We want the biaxial strain in the (100) plane at which WMoSe2S2 (Cm) has a band gap of 0.749 eV, to within 0.009 eV. To find it we run PBE+D3(BJ) in GPAW at several settings. The setup allows runs at -1, -0.5, 0, +0.5 and +1 % and at nothing in between.

Starting point: 0 %, which gives 0.715 eV.

That is too low, and a single run does not tell us which way to go, so we make a second run at -0.5 %. It gives 0.744 eV. That is within the tolerance, so the search ends here.